At which share of P replaced by C does the maximum gap near the Fermi level of Al5GaAs2P4 (Cm) reach 0.735 eV, within 0.030 eV? We answer this with calculations using LDA in GPAW. Structure relaxation was done separately, with r2SCAN. The calculations can be done only at 0, 8.33, 12.5 and 25 %.

A first run at 12.5 % gives 1.270 eV. This value is too high. One run does not show which way to go. So we make a second run at 25 %. It gives 0.754 eV. The tolerance is met. The search took two runs in total.